This search asks which pressure gives NiAu3 (Cu3Au type) a change in volume per atom of -2.542 %, to within 0.200 %. Each step is a PBE calculation in VASP. We can compute the crystal only at 2, 4, 6 and 8 GPa.

Starting at 8 GPa, we get -4.565 %. No setting lies past the first one, and that first run gives a value that is too low. The search therefore turns to the remaining side and tries 6 GPa, which produces -3.547 %. Drawing a straight line through the two latest points puts the target near 4.0 GPa. At 4 GPa, the nearest setting we can use, the value is -2.456 %. This one is within the tolerance, and the search finishes.